Which of 10 crystals of space group P4/mmm that contain nitrogen has an elastic constant C11 of 312.5 GPa, within 5.0 GPa? We calculate the elastic constant C11 with PBE in VASP 6.6.1, one candidate at a time.

The mean nearest-neighbour distance of each candidate is known from earlier calculations and is listed in the table below.

| candidate | mean nearest-neighbour distance (Å) |
|---|---|
| HfSiCN | 2.159 |
| GaInN2 | 2.262 |
| HfVCN | 2.159 |
| Nb2SiN | 2.397 |
| ScInN2 | 2.301 |
| TiCrN2 | 2.091 |
| YAlN2 | 2.295 |
| Sc3GaN4 | 2.193 |
| Sc2PN | 2.477 |
| ScBN2 | 2.109 |

For crystals of space group P4/mmm that contain nitrogen, earlier results suggest that the elastic constant C11 is mostly lower where the mean nearest-neighbour distance is larger. We use this as a guide.

The first candidate is ScInN2, and its elastic constant C11 comes out as 354.4 GPa. The result is too high. Going to a larger mean nearest-neighbour distance leads us to Nb2SiN (mean nearest-neighbour distance 2.397 Å), with a result of 313.2 GPa. The result is within the tolerance, so this is the crystal we were looking for.